Our goal here: a maximum zone-centre phonon frequency without LO shift of 273 cm⁻¹ for Mg2HgTe2Se (I-4m2), within 1 cm⁻¹, by choosing the right biaxial strain in the (001) plane. All runs are done with PET-MAD-S 1.6 in UPET 0.3.1. Calculations are limited to this set: 0, +1.2, +2.4 and +3.6 %.

The first setting is 0 %, which gives 289 cm⁻¹.
The first run used the setting at one end of the range, and its result was already too high. That leaves only the settings on one side, so the next run uses +1.2 %, which gives 281 cm⁻¹.
A straight line through the last two runs reaches the target at about +2.4 %. The nearest setting available is +2.4 %, which gives 274 cm⁻¹.
With 274 cm⁻¹ at +2.4 %, we are within tolerance, so the search ends here after three runs.